The aim was to find, among 15 crystals that contain silicon, one whose band gap is 5.933 eV to within 0.200 eV, calculating candidates one after another with PBE+D3(BJ) in VASP 6.6.1. The table gives the known mean atomic mass of every candidate.

```
candidate  structure  mean atomic mass (u)
ZrHfSi2O8       Amm2                    38
SiPbBr6           C2                    89
Si6GeSn5          Cm                    70
SiGeSb2          R3m                    86
SiPbN2F2        Cmmm                    50
SiS2           I-42d                    31
CdSiN2          P3m1                    42
SiS2        P4_2/nmc                    31
SiO2        I4_1/amd                    20
SiPbAs2         P3m1                    96
Al2HgSiO6      P-3m1                    38
SiC         P6_3/mmc                    20
Si3Sb2O9      P6_3/m                    34
MoSiN2F4        Amm2                    29
SiGeO4          P2_1                    27
```

The choice is guided by earlier results for crystals that contain silicon, in which a higher mean atomic mass mostly came with a smaller band gap.

Starting with SiGeSb2, we obtain 0.000 eV. Since the result is too low, we chose SiO2, whose mean atomic mass is lower at 20 u, and obtained 6.013 eV. The target, 5.933 eV, is thus matched within the tolerance, and the search ends with this crystal after two runs.